**Locating the pressure at which La2SO2 (P-3m1) attains a given Young's modulus**

At what pressure does the Young's modulus of La2SO2 (P-3m1) reach 148.9 GPa, within 2.0 GPa? We answer this with PBEsol calculations in VASP. Runs are limited to 0, 4, 8 and 16 GPa, and no intermediate settings are available.

At 0 GPa, the starting point, the result is 137.6 GPa.

A value that is too low at the outermost setting leaves only one direction for the search. The next run therefore used 8 GPa, and the value obtained was 157.2 GPa.

From the last two runs, a linear estimate puts the target at roughly 4.6 GPa. The run at 4 GPa, the nearest available setting, gives 148.7 GPa.

This lies within the tolerance, and the search is complete after three runs in total.